The biaxial strain in its plane at which the band gap of As2Se3 (single layer) reaches 1.55 eV, within 0.01 eV, is determined from calculations with PBEsol in GPAW 26.7.0. The set of settings for which runs are possible is limited to 0, +0.8, +1.6 and +2.4 %.

A first run at 0 % gives 1.35 eV. Since the value at the extreme setting used first was too low, the search was continued on the only remaining side, with +0.8 %. A value of 1.43 eV was obtained. The change moved the result towards the target without reaching it, so the setting is advanced further to +1.6 %. This gives 1.50 eV. Assuming a linear dependence between the last two points, the target would be reached at about +2.17 %. At +2.4 %, the nearest setting available, 1.55 eV is obtained. This is within the tolerance of the target, 1.55 eV, and the search was ended after four runs.